### Screening crystals that contain nickel by formation energy

Which of 11 crystals that contain nickel has a formation energy of -0.3070 eV/atom, within 0.0200 eV/atom? I calculate the formation energy with PBE in GPAW 26.7.0, one candidate at a time.

The mean nearest-neighbour distance of each candidate is known from earlier calculations and is listed below.

| candidate | mean nearest-neighbour distance (Å) |
|---|---|
| NiAu (WC type) | 2.72 |
| Ni2RuSn (Heusler) | 2.62 |
| FeNiB2 (Pmn2_1) | 1.97 |
| Al7Co2Ni2Cu4 (P3m1) | 2.44 |
| NiSb (P6_3/mmc) | 2.52 |
| NiCu2Pt (P3m1) | 2.57 |
| MnFeNi3Pt3 (P4mm) | 2.58 |
| NiPtSiGe (Pmn2_1) | 2.39 |
| Ti2CoNiO6 (R3) | 1.92 |
| NiB (Cmcm) | 1.95 |
| FeCo2Ni (P4mm) | 2.48 |

I chose candidates with this in mind: among crystals that contain nickel, earlier results show that the formation energy is mostly higher where the mean nearest-neighbour distance is larger.

I start with Al7Co2Ni2Cu4, whose formation energy comes out at -0.1435 eV/atom. Too high, so next comes FeNiB2 with a smaller mean nearest-neighbour distance of 1.97 Å, giving -0.3155 eV/atom. So this crystal is the one I was looking for, found after two runs.